The question was which of these 10 crystals that contain palladium has an elastic constant C33 of 104 GPa, give or take 6 GPa. I ran the candidates one by one with PET-OMat-S in UPET.

Earlier calculations give the volume per atom for each candidate:

```
candidate   structure  volume per atom (Å³)
SrZrPd2P2         R3m                  21.3
SrGa2CdPd      P4/nmm                  22.5
LaPd2Ge3       P6/mmm                  19.4
InAuPd2          P3m1                  17.8
CuAuPdSn         P3m1                  19.2
Co3PdSi3Ge         R3                  12.1
AuPdSn2          P3m1                  22.2
HfPdTe4         P-3m1                  29.0
Ni2AuPd         I-4m2                  13.8
GaAg3Pd3Sb        R3m                  17.3
```

Earlier results help here. For crystals that contain palladium, those with a larger volume per atom mostly show a lower elastic constant C33. So the volume per atom guides the search.

1. The first run was for GaAg3Pd3Sb. It gave an elastic constant C33 of 163 GPa.
2. Too high. Next was SrZrPd2P2, with a larger volume per atom of 21.3 Å³. The result was 96 GPa.
3. The result was below the target. So I went to a smaller volume per atom and chose CuAuPdSn (19.2 Å³). That gave 158 GPa.
4. The result was above the target. So I went to a larger volume per atom and chose LaPd2Ge3 (19.4 Å³). That gave 157 GPa.

I stopped the search after four runs. We were aiming at 104 GPa, and the crystal did not turn up. From the results and the search rule, its volume per atom should be between 19.4 Å³ and 21.3 Å³. There is no untried candidate in that range. The nearest result was for SrZrPd2P2, at 96 GPa.